**Crystals that contain mercury screened for a target mean nearest-neighbour distance**

Which of the 13 crystals that contain mercury reaches a mean nearest-neighbour distance of 3.095 Å, within 0.030 Å? The candidates are calculated in turn with PBEsol, using GPAW 26.7.0. The candidates and their known mean atomic mass are as follows.

| candidate | mean atomic mass (u) |
|---|---|
| Zn3Hg3Se5S (P3m1) | 102 |
| HgZnTe2 (P3m1) | 130 |
| ZnHgTeSe (Pmm2) | 118 |
| SrHg2As2 (R-3m) | 128 |
| HgGeB2C (Pmn2_1) | 61 |
| BeHgS2 (P6_3mc) | 68 |
| TiCu2HgS4 (I-42m) | 63 |
| CsHgCl3 (cubic perovskite) | 88 |
| HgSnS2 (R-3m) | 96 |
| NaCuHgTe2 (P-4m2) | 108 |
| ZnHg3 (Cu3Au type) | 167 |
| Zn4Cd2Hg2P4BrCl3 (Fmm2) | 75 |
| Co3NiCu3Hg (P-6m2) | 78 |

Earlier results for crystals that contain mercury show that those with a higher mean atomic mass mostly have a larger mean nearest-neighbour distance. This guides the choice of the next candidate.

The first candidate is Zn4Cd2Hg2P4BrCl3, and its mean nearest-neighbour distance comes out as 2.401 Å. This is too low, so a crystal with a higher mean atomic mass is chosen next: HgZnTe2, with a mean atomic mass of 130 u. It gives 2.679 Å. Too low. We move to a higher mean atomic mass and take ZnHg3, whose mean atomic mass is 167 u. The result is 3.089 Å. With this value the target of 3.095 Å is met within the tolerance, and this crystal is taken as the one sought.